In this example we ask at which strain along [010] under uniaxial stress the mean nearest-neighbour distance of FeB (Pnma) reaches 1.946 Å, within 0.001 Å. We answer the question with calculations using PBEsol in VASP. It should be kept in mind that runs are possible at -2.4, -1.2, 0, +1.2 and +2.4 % and at no other settings.

The first run, at 0 %, gives 1.955 Å. The value so far is too high. We know that stretching a crystal usually moves its atoms apart, so the next setting to try is -1.2 %. It gives 1.946 Å. With this result the target is met within the tolerance. In total the search required two runs.